At which biaxial strain in the (11-20) plane does the band gap of CdSnO3 (R32) come to 0.322 eV, within 0.007 eV? Calculations with PBE, performed in VASP 6.6.1, are used to answer this. Only the following settings can be evaluated: 0, +1, +2 and +3 %.

The starting point is 0 %. The result there is 0.368 eV. The first run used the setting at one end of the available range, and its result was too high. Only settings on one side therefore remain, and the next run uses +2 %. It gives 0.278 eV. From a straight line through the previous two points, the target should be reached at roughly +1.0 %. The next run, at +1 %, gives 0.325 eV. This meets the tolerance, and the search is complete after three runs.